Crystals that contain zirconium screened for density

I used PET-OMat-S in UPET 0.3.1 to find which of 15 crystals that contain zirconium reaches a density of 7.4 g/cm³. The tolerance was 0.3 g/cm³, and each run covered one candidate.

Below is the mean atomic mass of each candidate, known before the search.

```
candidate      structure  mean atomic mass (u)
Zr2TiPdSi4            Pm                 56.13
ZrSnS4              Cmmm                 56.36
Zr4Ti2NbMoSi8         Cm                 54.64
ZrSi7Ge3C5            Pm                 35.36
Zr2NbRu3Si3         Amm2                 73.65
ZrHf4CN4             R3m                 87.32
Zr5HfN6            P-6m2                 59.89
ZrMoS4              Cmmm                 52.57
ZrTi2MoSi4            Pm                 49.41
Zr3Si2            P4/mbm                 65.97
ZrTiSi2             Pmmm                 48.82
ZrVCo6Ge5          P-6m2                 66.07
ZrHfMo2Si4          Pmm2                 71.74
PbZrO3              P4mm                 69.28
ZrHfW4             F-43m                167.51
```

Among crystals that contain zirconium, a higher mean atomic mass mostly goes with a higher density. That is what earlier results show. It guided my choice here. Zr4Ti2NbMoSi8 came first. Its density is 5.6 g/cm³. This falls short. ZrHfMo2Si4 has a higher mean atomic mass, 71.74 u, so I tried it next. It gives 7.3 g/cm³. That matches the target of 7.4 g/cm³. The search ends with this crystal, after two runs.